The aim is to find, among 15 crystals of space group P-6 that contain germanium, one with a volume per atom of 14.6 Å³, within 0.1 Å³. We calculate the volume per atom for one candidate at a time with PBEsol in GPAW 26.7.0. For each candidate, the mean atomic mass is already available:

```
candidate	mean atomic mass (u)
Nb3Co3Si2Ge	64.9
Pd4SiGe	87.7
Ti3Ni3Si2Ge	49.8
Hf3Rh3Si2Ge	108.1
Pd3Pt3Si2Ge	114.8
Pt6SiGe2	149.3
Nb3Co3SiGe2	69.9
Ta3Ru3SiGe2	113.3
Ni3Mo3SiGe2	70.8
Ni3Pd3Si2Ge	69.3
Co3Pd3Si2Ge	69.4
Ta3Pt3SiGe2	144.6
Hf3Co3SiGe2	98.4
Ti3Co3SiGe2	54.9
Ta3Ni3SiGe2	99.1
```

For crystals of space group P-6 that contain germanium, earlier results point to a rule: a higher mean atomic mass usually means a larger volume per atom. That guides the choice of candidates.

1. First up is Ta3Pt3SiGe2. Its volume per atom comes out at 15.6 Å³.
2. The result is above the target, so the next candidate should have a lower mean atomic mass. Pd3Pt3Si2Ge, with 114.8 u, comes out at 14.5 Å³.

This is the crystal the search was after, found after two runs.